For LaTiNO2 (I2_12_12_1), the question is which biaxial strain in the (001) plane gives a density of 6.039 g/cm³, within 0.010 g/cm³. Calculations with PET-MAD-S 1.6, run in UPET, are used to answer it. For this question, results exist at 0, +1, +2 and +3 % only.

The first run, at 0 %, gives 6.300 g/cm³. Because stretching a crystal usually lowers its density, a result that is too high tells us which side to search on. The next run uses +2 % and gives 6.128 g/cm³.

From the last two runs, a linear estimate places the target at roughly +3.0 %. The next run is at +3 %, the closest available setting, and yields 6.042 g/cm³. The value is within the tolerance, which completes the search after three runs.